Determination of the share of Sr replaced by Ba yielding a specified lattice parameter a for SrMnO3 (P6_3/mmc)

Calculations with PBE in VASP 6.6.1 were used to find the share of Sr replaced by Ba at which SrMnO3 (P6_3/mmc) attains a lattice parameter a of 5.6592 Å, within 0.0100 Å. Results can be obtained at 0, 25, 50, 75 and 100 %, and at no other settings.

A first run was made at 25 % and gave 5.5583 Å.

As the value was too low and the direction of change was not yet known, a second run was made at 75 %. It gave 5.6621 Å.

The value agrees with the target of 5.6592 Å within the tolerance, and the search was therefore stopped after two runs.

Interpolation between the runs places exactly 5.6592 Å at about 73.6 %.